# A search of crystals of space group Immm for a given maximum zone-centre phonon frequency without LO shift

Exercise: which of 8 crystals of space group Immm has a maximum zone-centre phonon frequency without LO shift of 638 cm⁻¹, within 10 cm⁻¹? The maximum zone-centre phonon frequency without LO shift is calculated one candidate at a time with rigid-ion Morse in LAMMPS 22 Jul 2025.

For each candidate, the volume per atom from earlier calculations is:

| candidate | volume per atom (Å³) |
|---|---|
| TiSi2SnO8 | 9.73 |
| Zr3GeO8 | 11.97 |
| Mg4ZnO5 | 9.43 |
| Si3SnO8 | 9.25 |
| SrZn2O3 | 12.07 |
| SiSn3O8 | 11.06 |
| SiGeSn2O8 | 10.36 |
| SrCa2O3 | 15.86 |

Among crystals of space group Immm, a larger volume per atom mostly goes with a lower maximum zone-centre phonon frequency without LO shift, according to earlier results. The search uses this rule.

1. A first calculation, for SiGeSn2O8, yields a maximum zone-centre phonon frequency without LO shift of 940 cm⁻¹.
2. The result exceeds the target. We therefore choose SrCa2O3, whose volume per atom is larger (15.86 Å³), and obtain 604 cm⁻¹.
3. This is too low, so a crystal with a smaller volume per atom is tried next: SrZn2O3, whose volume per atom is 12.07 Å³. It gives 644 cm⁻¹.

This is the required crystal. The search took three runs.